Target minimum direct gap: a search across crystals of space group Imm2

To find which of 10 crystals of space group Imm2 has a minimum direct gap of 3.0 eV within 0.1 eV, I calculated the candidates one by one with PBEsol in the unnamed plane-wave code. The table below gives the formation energy of every candidate, taken from earlier calculations.

<table>
<tr><th>candidate</th><th>formation energy (eV/atom)</th></tr>
<tr><td>Al2GaB2As5</td><td>−0.08</td></tr>
<tr><td>Zn2GeO3</td><td>−1.18</td></tr>
<tr><td>SrHfGa2O6</td><td>−2.53</td></tr>
<tr><td>Al3AsP2</td><td>−0.53</td></tr>
<tr><td>In3AsP2</td><td>−0.20</td></tr>
<tr><td>Ga3AsP2</td><td>−0.37</td></tr>
<tr><td>Sr2Ca2Sb2O</td><td>−1.63</td></tr>
<tr><td>NaLaZr2O6</td><td>−3.24</td></tr>
<tr><td>Al3SbAsP</td><td>−0.33</td></tr>
<tr><td>Sr2Ca2As2O</td><td>−1.68</td></tr>
</table>

Earlier results for crystals of space group Imm2 show that those with a higher formation energy mostly have a smaller minimum direct gap. I used this to guide the choice of the next candidate.

The minimum direct gap of Al2GaB2As5, the first candidate, is 0.3 eV. The value is below the target. Moving to a lower formation energy, I calculated SrHfGa2O6, whose formation energy is −2.53 eV/atom, and found 3.1 eV. That is within the tolerance of the target, and I stopped the search at this crystal.